Target: a minimum optical phonon frequency of 418.73 cm⁻¹ for NbB2 (P6/mmm), to within 1.00 cm⁻¹. Variable: strain along [0001] under uniaxial stress. Calculations: r2SCAN, the unnamed code. Calculations are available only at -2, 0, +1 and +2 %.

Run 1: 0 %, result 427.12 cm⁻¹. Too high, and with a single point the direction is undetermined. A second run at +1 % yields 419.24 cm⁻¹. This is within the tolerance of the target, and the search ends.